Using r2SCANh in VASP, we calculate the minimum direct gap of 10 crystals of four elements one by one until one reaches 1.21 eV within 0.10 eV. All calculations use structures relaxed with PBEsol. The candidates and their known mean atomic masses are listed below.

```
candidate,structure,mean atomic mass (u)
InGaZnO4,R3m,44.8
KNa2ScF6,Fm-3m,24.4
ZrTiPb2O6,P4mm,64.9
ZrSnPb2O6,P4/mmm,72.0
BaCaLi2Bi2,P-3m1,101.5
ZrHf2Pb3O9,Amm2,80.9
BaSrTi2O6,Imm2,41.7
ZrTiPb2Se6,Cm,102.7
Na2ScCuF6,Fm-3m,26.8
MgZnBiI,P3m1,106.4
```

The choice is guided by earlier results for crystals of four elements: there, a higher mean atomic mass mostly means a smaller minimum direct gap. Run 1, BaSrTi2O6: 3.24 eV. Too high. We move to a higher mean atomic mass and take ZrSnPb2O6 (72.0 u), which gives 3.58 eV. With ZrSnPb2O6, the value moved away from the target despite the guide, so mean atomic mass does not account for everything. Further candidates follow. Since the value is too high, we pick ZrTiPb2Se6, whose mean atomic mass is higher at 102.7 u. The result is 1.23 eV. With the target, 1.21 eV, met, this is the crystal sought. The search ends after three runs.